Target: a heat capacity at 300 K of 15.3 J/(K·mol of atoms) for AlP (zinc blende), within 0.3 J/(K·mol of atoms). Setting to vary: share of P replaced by N. Each value is calculated with PBEsol in Quantum ESPRESSO 7.5. The available settings are 0, 25, 50, 75 and 100 %. No other values can be run.

First run: 0 %. Result: 20.6 J/(K·mol of atoms).

The first run used the setting at one end of the range, and its value came out too high. Only settings on one side remain, so 25 % is next. It gives 19.8 J/(K·mol of atoms).

That moved toward the target but did not reach it. We continue to 50 %, which gives 19.0 J/(K·mol of atoms).

The last step went the right way, but not far enough. So we go further, to 75 %. This gives 17.6 J/(K·mol of atoms).

The direction is right, so we keep going. At 100 %, the result is 15.3 J/(K·mol of atoms).

The tolerance is met, and no further run is needed.